The target is a minimum optical phonon frequency of 192 cm⁻¹, with a tolerance of 4 cm⁻¹. We compute candidates from 12 crystals with the Heusler structure one after the other, using r2SCAN in GPAW. For each candidate we already know the mean atomic mass, given below:

| candidate | mean atomic mass (u) |
|---|---|
| Al2CdPd | 68.2 |
| NaLi2As | 27.9 |
| TiAlNi2 | 48.1 |
| Li2CdPb | 83.4 |
| MnAlAu2 | 119.0 |
| TiTaRu2 | 107.7 |
| Li2CdSn | 61.2 |
| RbLi2Sb | 55.3 |
| LiCrRu2 | 65.3 |
| LiAl2Cu | 31.1 |
| ScCdAg2 | 93.3 |
| Al2CoCu | 44.1 |

Among crystals with the Heusler structure, a higher mean atomic mass has mostly gone together with a lower minimum optical phonon frequency in earlier results, and the search makes use of this.

The first candidate is TiTaRu2, and its minimum optical phonon frequency comes out as 165 cm⁻¹. This is too low, so we take a crystal with a lower mean atomic mass next: ScCdAg2, whose mean atomic mass is 93.3 u. It gives 95 cm⁻¹. The result for ScCdAg2 moves away from the target, against the rule of thumb. The mean atomic mass is not all that counts. We continue the search. To raise the result, we pick LiAl2Cu, whose mean atomic mass is lower at 31.1 u. The calculation gives 192 cm⁻¹. That is within the tolerance, so the search has found its crystal.